The question here is at which pressure the lattice parameter a of ZnCdSe2 (P-4m2) reaches 4.0291 Å, to within 0.0060 Å. We answer it with Stillinger-Weber calculations in LAMMPS. The set of possible runs is fixed: 0, 2, 4 and 6 GPa.

We start at 0 GPa, which gives 4.1485 Å. So far the result is too high, and we know that pressure usually shortens the lattice parameters. That points to 2 GPa as the next setting. It gives 4.1079 Å. Drawing a straight line through the last two results puts the target at roughly 5.9 GPa. We therefore run at 6 GPa, the closest setting available, and get 4.0331 Å. That is close enough to the target of 4.0291 Å, and the search stops after three runs.